We seek the strain along [11-20] under uniaxial stress at which SiSn3O8 (R-3) has a band gap of 2.605 eV, within 0.010 eV. The calculations use mBJ in VASP. The structures used here come from a relaxation with r2SCAN. Only the following settings can be computed: 0, +1, +2 and +3 %.

At 0 %, the first run yields 2.680 eV. An extreme setting was tried first. The value there is too high. Only one direction is left open. Setting +1 % is run next. It yields 2.610 eV. This is within the tolerance. The search ends.